**Finding the share of Mn replaced by Fe that gives LiMnAsO4 (Pnma) a chosen maximum atomic spin moment**

For LiMnAsO4 (Pnma), we search for the share of Mn replaced by Fe that gives a maximum atomic spin moment of 3.923 μB, within 0.200 μB, using WC as implemented in GPAW 26.7.0. A relaxation with PBE provides the crystal structures used here. We compute this quantity only at 0, 25, 50, 75 and 100 %.

The first run, at 50 %, gives 4.382 μB. This is too high, and a single run does not show which way to go, so we add a second run at 100 %, which gives 3.501 μB.

From a linear estimate, the target lies at about 76 %. The nearest setting we can use is 75 %, and it yields 4.380 μB. The search ends without a match. Setting 100 % gives the closest result, 3.501 μB, while the target of 3.923 μB falls between the values for 75 % and 100 %. Interpolating linearly, we estimate that the target corresponds to about 88 %.